Using PET-OMAD-S in UPET, candidates from 9 crystals that contain tantalum are calculated one after the other until one has a transverse speed of sound within 0.060 km/s of 3.791 km/s.

The mean atomic mass of each candidate is already known and is listed below.

| candidate | mean atomic mass (u) |
|---|---|
| TaNbAs2 (Cm) | 105.9 |
| TaVCN (P31m) | 64.5 |
| ZrTa2C3 (I4/mmm) | 81.5 |
| TaNbCN (Cm) | 75.0 |
| TaWMo2 (Heusler) | 139.2 |
| Ta2Nb2Si3Ge (Pm) | 88.1 |
| TaNbN (P4/nmm) | 96.0 |
| TaPd5 (C2/m) | 118.8 |
| TaPt2W5 (P-4m2) | 186.3 |

Guiding the choice: in earlier results for crystals that contain tantalum, those with a higher mean atomic mass mostly had a lower transverse speed of sound. Starting with TaWMo2, the result is 2.539 km/s. With the value too low, TaVCN comes next for its lower mean atomic mass of 64.5 u, and it gives 4.081 km/s. The linear estimate from the last two results is a mean atomic mass of about 78.5 u. Of the crystals left, ZrTa2C3, at 81.5 u, is nearest, and it gives 3.639 km/s. The two most recent results, joined by a straight line, point to a mean atomic mass of roughly 75.7 u. TaNbCN, with 75.0 u, is the nearest remaining candidate, and its calculation gave 3.823 km/s. That matches the target within tolerance, and the search ends with this crystal.